We searched among 10 crystals that contain lithium for one with a maximum zone-centre phonon frequency without LO shift of 406.7 cm⁻¹, within 8.0 cm⁻¹, calculating the maximum zone-centre phonon frequency without LO shift with PBEsol in VASP for one candidate at a time.

Values of the mean nearest-neighbour distance for all candidates are available from earlier calculations and are listed below.

| candidate | mean nearest-neighbour distance (Å) |
|---|---|
| LiAlO2 (P4_12_12) | 1.8071 |
| LiAg2Ge (Heusler) | 2.7281 |
| LiLuF4 (P2/c) | 1.9649 |
| Li2InRh (F-43m) | 2.6953 |
| LiZn (Fd-3m) | 2.6237 |
| LiYSe2 (R-3m) | 2.8032 |
| LiAlS2 (Pmmm) | 2.3672 |
| LiYO2 (I4_1/amd) | 2.2226 |
| Li2YInO4 (I-4m2) | 2.1963 |
| LiCl (wurtzite) | 2.3547 |

Earlier results for crystals that contain lithium link a larger mean nearest-neighbour distance to a lower maximum zone-centre phonon frequency without LO shift in most cases, and this tendency served as a guide in choosing among them.

For the first candidate, LiLuF4, we obtain a maximum zone-centre phonon frequency without LO shift of 470.7 cm⁻¹. The value exceeds the target, and we therefore selected Li2YInO4, whose mean nearest-neighbour distance of 2.1963 Å is larger. Its calculation gives 518.8 cm⁻¹. Against the rule of thumb, Li2YInO4 yields a value further from the target, so the mean nearest-neighbour distance alone cannot account for the trend. We continued with the candidates still left. As the value lies above the target, the search continued with LiAlS2, which has a larger mean nearest-neighbour distance of 2.3672 Å and gives 511.9 cm⁻¹. As the value lies above the target, the search continued with LiZn, which has a larger mean nearest-neighbour distance of 2.6237 Å and gives 412.2 cm⁻¹. This candidate is accordingly the crystal in question, which brought the search to an end.